The question is which pressure brings the lattice parameter a of K3Bi (Fm-3m) to 8.564 Å, within 0.010 Å. Calculations with r2SCAN in GPAW answer it. The available settings are 0, 0.5, 1 and 1.5 GPa. No others can be run.

The search starts at 1 GPa. The result is 8.388 Å.

The value so far is too low. It is known that pressure usually shortens the lattice parameters. This points to 0 GPa. The run there gave 8.564 Å.

This is close enough to 8.564 Å. The search is complete.